Finding the biaxial strain in the (001) plane that gives GeO2 (rutile) the wanted effective hole mass

The question here is what biaxial strain in the (001) plane brings the effective hole mass of GeO2 (rutile) to 1.31 mₑ, to within 0.01 mₑ. Calculations with PBE in Quantum ESPRESSO 7.5 answer it. The settings we could run are -3, -2, -1 and 0 %. Nothing in between was computed.

At 0 % the result is 1.34 mₑ. First run: an extreme setting, and the value is too high. There is nothing further out in that direction, so the search moves the other way. -2 % gives 1.29 mₑ. Drawing a straight line through the last two results puts the target near -1.2 %. I ran the nearest setting, -1 %, and got 1.31 mₑ. That meets the target of 1.31 mₑ within the tolerance. The search is finished.